We want the maximum zone-centre phonon frequency without LO shift of CdHgBr4 (P-4m2) to be 185.78 cm⁻¹, within 0.40 cm⁻¹. The question is which biaxial strain in the (001) plane gives this. Calculations with PBE+D3(BJ) in VASP answer it. Calculations are available only at -0.75, 0, +0.75 and +1.5 %.

First, a run at 0 %. This gives 188.90 cm⁻¹.

This is too high. One run does not show which way to go. So a second run is made at -0.75 %. It gives 191.46 cm⁻¹.

The last two runs define a straight line. On it, the target lies at roughly +0.91 %. The closest setting we can use is +0.75 %, which gives 186.00 cm⁻¹.

This value is close enough to the target of 185.78 cm⁻¹. The search stops here.